To find the biaxial strain in the (0001) plane that gives SnSb2Te4 (R-3m) a minimum direct gap of 0.581 eV (within 0.010 eV), I ran a series of HSE06 calculations in VASP 6.6.1. All structures used here come from an earlier relaxation with r2SCAN+rVV10. Only the following settings can be run: -2.4, -1.2, 0, +1.2 and +2.4 %.

Starting at +2.4 %, the calculation gives 0.422 eV. At an end of the range, the first value was too low. There is nothing further out to try, so the search steps inward to +1.2 %, where the value is 0.481 eV. A linear estimate based on the last two runs suggests −0.8 %. The closest setting is −1.2 %, and the calculation there gives 0.576 eV. That falls within the tolerance around the target, which ends the search.